Which of 13 crystals of three elements has a band gap of 4.1 eV, within 0.2 eV? To find out, we calculate the band gap with HSE06@PBE in GPAW 26.7.0, one candidate at a time. For the geometry, an earlier relaxation with r2SCAN was used.

To guide the search, the mean atomic mass of each candidate is listed below:

| candidate | mean atomic mass (u) |
|---|---|
| GeSnO4 (R-3m) | 43 |
| Al4Sb3P (Pmm2) | 63 |
| ZnGa2Se4 (I-4) | 74 |
| YBi3Cl12 (Im-3m) | 71 |
| ZrGe3O8 (P-4m2) | 36 |
| RbIO3 (R3m) | 52 |
| CsLi3S2 (P-3m1) | 36 |
| CsReO4 (I4_1/amd) | 64 |
| KYS2 (R-3m) | 48 |
| K2SnF6 (Fm-3m) | 35 |
| Ge7Te6Se (R3) | 97 |
| Ca2AuN (Heusler) | 73 |
| LiSbSe2 (Pmmn) | 72 |

The choice is guided by a pattern seen earlier in crystals of three elements. Those whose mean atomic mass is higher mostly have a smaller band gap.

Our first calculation, for K2SnF6, gives 7.9 eV.

The result is above the target, so we turn to a crystal with a higher mean atomic mass, namely LiSbSe2 (72 u), which gives 0.6 eV.

On a straight line through the last two results, the target falls at a mean atomic mass of about 54 u. So we try RbIO3, the closest one left at 52 u, and get 3.8 eV.

The linear estimate from the last two results is a mean atomic mass of about 50 u. That makes KYS2, with 48 u, the nearest remaining match, and it gives 3.4 eV.

So KYS2 went the wrong way. The rule of thumb does not always hold, and the mean atomic mass is only part of the picture. Since the value falls short, we look for a lower mean atomic mass and choose GeSnO4, with 43 u. Its result is 4.0 eV.

So this is the crystal we set out to find, and it took five runs to get there.